A minimum direct gap of 2.9 eV, within 0.1 eV, is the target of this search among 11 crystals of space group Cm. For each candidate, the minimum direct gap is obtained from a separate LAK calculation in VASP. Relaxed structures from r2SCAN served as input for the calculations reported here. The following table gives the known mean atomic mass of every candidate.

```
candidate    mean atomic mass (u)
ScAl2InS6                    40.6
GaAlAs2                      61.6
Si2GeC5                      23.6
ScAlO3                       24.0
ScAl2InO6                    31.0
Zn2Cd3HgTe6                 119.5
Zn2Cd3HgSe6                  95.2
Al2InBP4                     37.9
In5As4P                      90.5
Al2InBAs4                    59.9
ScAl2InSe6                   68.8
```

Among crystals of space group Cm, earlier results show that the minimum direct gap is mostly smaller where the mean atomic mass is higher. The candidates are chosen with this in mind.

1. As the first candidate, ScAl2InO6 is calculated, and its minimum direct gap comes out as 3.7 eV.
2. A higher mean atomic mass is sought in the next candidate because the last result lies above the target. This leads to Al2InBAs4, with 59.9 u, which gives 0.5 eV.
3. From the last two results, a linear estimate points to a mean atomic mass of roughly 38.2 u. Among those left, Al2InBP4 is closest with 37.9 u. It returns 1.0 eV.

The search was ended at this stage. According to the guiding rule and the values computed so far, a mean atomic mass between 31.0 u and 37.9 u would be required. None of the untried candidates has a mean atomic mass in that range. The closest value, 3.7 eV, was obtained for ScAl2InO6.